Which of the crystals that contain copper has the wanted mean nearest-neighbour distance

The target was a mean nearest-neighbour distance of 2.178 Å, within 0.020 Å. The candidates were 10 crystals that contain copper. I calculated one at a time, with LDA in VASP.

For guidance I used the mean atomic mass, which is known for all of them:

| candidate | structure | mean atomic mass (u) |
|---|---|---|
| InCuPd2 | P4/mmm | 98 |
| NiCu | CsCl type | 61 |
| Co5CuSn6 | P-3m1 | 89 |
| ScCu4Pt | F-43m | 82 |
| Co2Cu11Ag3 | P3m1 | 71 |
| BaSrCuBrO2 | R-3m | 67 |
| CoCu2Pd3Sn6 | P-3m1 | 101 |
| Cu2PBrN2 | P-6m2 | 44 |
| Cu2AgSn | Pm | 88 |
| CuAuSn2 | R-3 | 124 |

Earlier results for crystals that contain copper show that those with a higher mean atomic mass mostly have a larger mean nearest-neighbour distance. I used that to pick the next candidate.

I started with Co2Cu11Ag3, which gave 2.497 Å. Too high. Next was NiCu, with a lower mean atomic mass of 61 u. The result was 2.389 Å. A straight line through the last two results puts the target at a mean atomic mass of about 41 u. Of those left, Cu2PBrN2 comes nearest, at 44 u. It gave 2.116 Å. The search came up empty after three runs. For a target of 2.178 Å, the results and the search rule say the mean atomic mass should lie between 44 u and 61 u. No untried candidate does. Cu2PBrN2 was the closest, at 2.116 Å.